Finding the pressure that gives W3MoO12 (P4mm) a chosen lattice parameter c

What pressure gives W3MoO12 (P4mm) a lattice parameter c of 3.858 Å, within 0.006 Å? PBEsol calculations in GPAW 26.7.0 provide the answer. Calculations are available only at 0, 4, 8, 12 and 16 GPa.

A first run at 0 GPa yields 3.961 Å. The value so far is too high. Since pressure usually shortens the lattice parameters, the next setting is 4 GPa, which gives 3.906 Å. A straight line through the last two runs reaches the target at about 7.5 GPa. The nearest available setting, 8 GPa, gives 3.869 Å. The step was in the right direction but too short. Going on to 12 GPa gives 3.841 Å. Between 8 GPa and 12 GPa no further setting exists, although the target of 3.858 Å falls between their results. Neither is close enough. 8 GPa comes closest, at 3.869 Å, and a straight line through both results reaches the target at roughly 9.6 GPa.